### Setting the density of VW3Si6Ge2 (Cm) by variation of biaxial strain in the (100) plane

The question addressed was at what biaxial strain in the (100) plane the density of VW3Si6Ge2 (Cm) would be 9.4 g/cm³, with a tolerance of 0.1 g/cm³. It was answered by a series of PET-OMat-S calculations in UPET. The calculations were restricted to -2, -1, 0, +1 and +2 %, and no other settings were available.

The search began at +2 %, where the result was 8.8 g/cm³.

The current value was too low, and because stretching a crystal usually lowers its density, the search turned to the side this implied. At 0 % the result was 9.1 g/cm³.

A linear estimate put the target at approximately −2.0 %. The closest setting that could be used was −2 %, where the result was 9.4 g/cm³.

This met the target of 9.4 g/cm³ within the tolerance, and no further runs were made.